It was to be determined at which biaxial strain in the (111) plane the in-plane stress of Ge (diamond) comes to −3.254 GPa within 0.300 GPa. Calculations were performed with LAMMPS 22 Jul 2025 at the Tersoff level. For this search, computations are limited to the settings -1.6, -0.8, +0.8 and +1.6 %.

The starting point was +0.8 %, for which 1.432 GPa was found. A value that is too high has been obtained up to this point. Since more stretching needs more tensile stress, the setting −1.6 % is selected next, and the result is −3.115 GPa. The target of −3.254 GPa is thus met within the tolerance, and the search is ended after two runs.